# Solution: choosing the biaxial strain in the (100) plane that gives Ta3VMo2C6 (Pm) its wanted mean nearest-neighbour distance

Problem: at which biaxial strain in the (100) plane does the mean nearest-neighbour distance of Ta3VMo2C6 (Pm) reach 2.154 Å, within 0.001 Å? Calculations with SevenNet-0 in SevenNet 0.13.0 answer this. At settings other than -4.5, -3, -1.5 and 0 %, no runs are possible.

A first calculation at 0 % yields 2.157 Å. Next step: -1.5 %, chosen because the value is too high and stretching a crystal usually moves its atoms apart. This run gives 2.154 Å. That result is close enough to the target of 2.154 Å, and the search stops after two runs.